Out of 8 crystals that contain tungsten, which one comes to a volume per atom of 20.413 Å³, within 0.100 Å³? We check the candidates one after another with PET-MAD-S 1.6+D3(BJ) in UPET. The mean atomic mass of every candidate is already known:

| candidate | structure | mean atomic mass (u) |
|---|---|---|
| W2Se3S | P-6m2 | 106.1 |
| WTeS | R3m | 114.5 |
| WMoS4 | Pmma | 68.0 |
| W4Se7S | Cm | 110.0 |
| WMo3Se2S6 | Imm2 | 68.5 |
| WMoSe4 | Pmmn | 99.3 |
| WMoSe2S2 | P-6m2 | 83.6 |
| W2MoSi3Ge3 | C2 | 85.1 |

Earlier results for crystals that contain tungsten offer a useful guide: those with a higher mean atomic mass mostly have a larger volume per atom as well. W2Se3S goes first, and its volume per atom comes out at 20.012 Å³. The result is below the target, so we turn to a crystal with a higher mean atomic mass, namely W4Se7S (110.0 u), which gives 20.474 Å³. This is the crystal we were looking for.